The target is a density of 6.45 g/cm³ for CaSn3 (Cu3Au type), within 0.01 g/cm³. The corresponding biaxial strain in the (001) plane is located by a sequence of PBEsol calculations in GPAW 26.7.0. The available runs are restricted to -0.75, 0, +0.75 and +1.5 %, and no intermediate settings can be computed.

The initial run is made at 0 % and yields 6.39 g/cm³. The current value is too low. It is known that stretching a crystal usually lowers its density. The search therefore moves to −0.75 %, which yields 6.45 g/cm³. Since this is within the tolerance, the search terminates here, having required two runs.